At what strain along [111] under uniaxial stress is the band gap of GeC (zinc blende) equal to 2.27 eV, within 0.01 eV? G0W0@PBE calculations in ABINIT 10.8.3 give the answer. Structures had been relaxed with PBE before these calculations. The available settings are 0, +1.2, +2.4 and +3.6 %, and no others can be run.

The search starts at 0 %, with a result of 2.32 eV. Starting at the extreme setting left a value that is too high. Every remaining setting lies on one side. The next run uses +2.4 % and gives 2.22 eV. A linear estimate from the last two runs puts the target near +1.2 %. The closest setting, +1.2 %, gives 2.27 eV. Close enough to the target. Search finished after three runs.

For reference, the runs above are listed here in the order they were done.

```
strain (%)  band gap (eV)
0                    2.32
2.4                  2.22
1.2                  2.27
```